## Setting the mean nearest-neighbour distance of TaVS5 (I4mm) through the pressure

The task is to find the pressure at which TaVS5 (I4mm) has a mean nearest-neighbour distance of 2.2030 Å, within 0.0020 Å, using PBEsol in GPAW. Calculations are available only at the following settings: 0, 1, 2 and 3 GPa.

Starting at 0 GPa, the value comes out as 2.2144 Å. Because pressure usually brings the atoms closer together and the value so far is too high, 2 GPa is the setting to try next. It gives 2.1898 Å. By a linear estimate, the target lies at about 0.9 GPa. The next run uses the nearest available setting, 1 GPa, and gives 2.2016 Å. This is within the tolerance, which ends the search after three runs.